Tuning the effective hole mass of H2C4SN (P2_1/c) through the pressure

Here is our question. At which pressure does the effective hole mass of H2C4SN (P2_1/c) reach 2.6 mₑ, within 0.1 mₑ? We answer it with r2SCAN+D3(BJ) calculations in the unnamed code. Only the following settings can be chosen for a run: 0, 1.5, 3, 4.5 and 6 GPa.

We begin at 4.5 GPa. The first run gives 1.7 mₑ. The value falls short of the target. To learn which way to go, we need another point. At 3 GPa we obtain 1.9 mₑ. The last step went the right way. It did not go far enough. So we continue to 1.5 GPa, which gives 2.1 mₑ. The result got closer to the target. It still has not reached it. We go on to 0 GPa and get 2.5 mₑ. This value lies within the tolerance. The search ends after four runs.